## Search for a target density of states near the Fermi level among crystals that contain hafnium

Which of 8 crystals that contain hafnium has a density of states near the Fermi level of 0.410 states/eV per atom, within 0.050 states/eV per atom? To answer this, the density of states near the Fermi level is computed for each candidate in turn, with RPBE in PySCF. The crystal structures were relaxed beforehand with PBEsol, a different method from the one used for these values.

For each candidate, the mean atomic mass is known in advance. The values are:

```
candidate  structure  mean atomic mass (u)
HfC         P6_3/mmc                    95
HfFeGe         P-62m                   102
HfNbSn2O6     P4/mmm                    60
Hf3Nb2          P3m1                   144
Hf3P2S3        P-62m                    87
Hf3Ta2          P3m1                   179
HfTi3Si4        Pmmm                    54
HfTa3Si4        Pmmm                   104
```

The choice was guided by a trend found in earlier results for crystals that contain hafnium: where the mean atomic mass is higher, the density of states near the Fermi level is mostly higher as well.

The first calculation, for HfNbSn2O6, yields a density of states near the Fermi level of 0.346 states/eV per atom.

This result is too low, so a crystal with a higher mean atomic mass is taken next: Hf3P2S3, with 87 u. It gives 0.142 states/eV per atom.

For Hf3P2S3, the value departs from the target against the expected trend. This shows that other factors besides the mean atomic mass play a part. The search continues. Since the result is too low, HfTa3Si4 is chosen next for its higher mean atomic mass of 104 u. Its calculated value is 0.409 states/eV per atom.

Its value lies within the tolerance, and it is thus the crystal sought.